Using VASP with LDA, several runs were made to find the pressure at which TaVSi2 (Pmmm) has a lattice parameter c of 4.34 Å, allowing a difference of 0.01 Å. Only a fixed set of settings is available for the runs, namely 0, 5, 10 and 20 GPa.

The search starts at 0 GPa, where the result is 4.39 Å. At this stage the value is too high. Since pressure usually shortens the lattice parameters, the search moved to 5 GPa, and the calculation there gave 4.33 Å. Since this lies within the tolerance, no further runs are needed. Interpolation between the runs gives about 4.17 GPa as the setting for exactly 4.34 Å.